At which biaxial strain in the (100) plane does HfSiO4 (Fmmm) have a mean nearest-neighbour distance of 1.7170 Å? Tolerance 0.0007 Å. Runs use PBEsol in VASP. We can compute at -1.2, 0, +1.2 and +2.4 % and at no other settings.

Started at 0 %. Result: 1.7213 Å.

-1.2 % is next, because stretching a crystal usually moves its atoms apart and the value so far is too high. It gives 1.7168 Å.

The result is within the tolerance. The search is finished after two runs.

Interpolation puts exactly 1.7170 Å at roughly -1.15 %.